I want to find the share of Li replaced by Na at which LiH2ClO (Cmcm) has a lattice parameter c of 8.350 Å, within 0.040 Å. For this, I run r2SCAN calculations in the unnamed plane-wave code. My calculations are restricted to the settings 0, 25, 50, 75 and 100 %, so I cannot evaluate any value in between.

Run 1 is at 25 %. It gives 7.684 Å. The result falls short of the target. To see which way to move, I make a second run at 75 %, which gives 8.166 Å. I estimate the target at about 94 % with a straight line through the previous two runs. Running at 100 %, the nearest setting, I obtain 8.343 Å. This is close enough to 8.350 Å, so no further run is needed.